For WMoS4 (C2/m), we ask which pressure gives an effective hole mass of 0.54 mₑ, with a tolerance of 0.01 mₑ, and answer it with PBE+D3(BJ) runs in GPAW. Runs can be performed at 0, 1.5, 3 and 6 GPa, but not at any intermediate setting.

Our first run is at 0 GPa and gives 0.69 mₑ. A value that is too high at an end setting leaves only one direction open. Moving that way, we try 1.5 GPa next and find 0.64 mₑ.

Not far enough yet. Continuing to 6 GPa gives 0.54 mₑ. This lies within the tolerance, which completes the search.